I wanted to find the biaxial strain in the (0001) plane at which W4Se3S5 (P3m1) had an effective hole mass of 0.92 mₑ, to within 0.02 mₑ, and ran AM05 calculations in VASP to find it. I used structures that had been relaxed beforehand with PBE+D3(BJ). Runs were possible at -3, -2, -1 and 0 % and at no other settings.

Starting at 0 %, I got 0.83 mₑ. The result from the first run, made at an end setting, was too low. Because no setting existed past that end, the search could only continue in one direction, and −1 % gave 0.93 mₑ. The result was within the tolerance, which ended the search after two runs.